**Tuning the minimum direct gap of Al3As2P (P3m1) by biaxial strain in the (0001) plane**

Goal: find the biaxial strain in the (0001) plane at which the minimum direct gap of Al3As2P (P3m1) equals 2.080 eV to within 0.030 eV. Method: PBE calculations in Elk. All structures had first been relaxed with PBEsol. The properties were then calculated with another method. The available settings are -2.4, -1.2, 0, +1.2 and +2.4 %. Values between them cannot be run.

Starting at 0 %, the calculation gives 2.171 eV. This is too high. One run does not show which direction to go, so a second run is made at −1.2 %. It gives 2.266 eV. The linear estimate from the last two runs is about +1.1 %. At +1.2 %, the nearest available setting, the result is 2.008 eV. The target of 2.080 eV lies between the results of 0 % and +1.2 %. These two settings are neighbours, so there is nothing left to try between them, and neither result is within the tolerance. The closer result belongs to +1.2 %, at 2.008 eV. By linear interpolation, the target would be reached at about +0.7 %.

Here are all the runs from the steps above, in the order in which they were made.

```
strain (%),minimum direct gap (eV)
0,2.171
-1.2,2.266
1.2,2.008
```